## What biaxial strain in the (100) plane gives Al2Cu2SbPCl2 (C2) the minimum direct gap we are after

To find the biaxial strain in the (100) plane at which Al2Cu2SbPCl2 (C2) has a minimum direct gap of 1.718 eV (within 0.007 eV), I did a series of PBE runs with GPAW 26.7.0 with local orbitals. I should mention that I'm limited to -1.6, -0.8, 0, +0.8 and +1.6 %, and runs at any other setting aren't possible.

A first calculation at 0 % came out at 1.667 eV. This falls short of the target. With only one point it is unclear in which direction to move, so the next run was at -1.6 %, which gave 1.573 eV. A linear estimate from the last two points puts the target at roughly +0.87 %, so the next run was at +0.8 %, the closest available setting, giving 1.696 eV. Drawing a straight line through the last two results gives about +1.23 % for the target. The closest setting I could use was +1.6 %, and there the result was 1.720 eV. That falls within the tolerance, so no further runs were needed.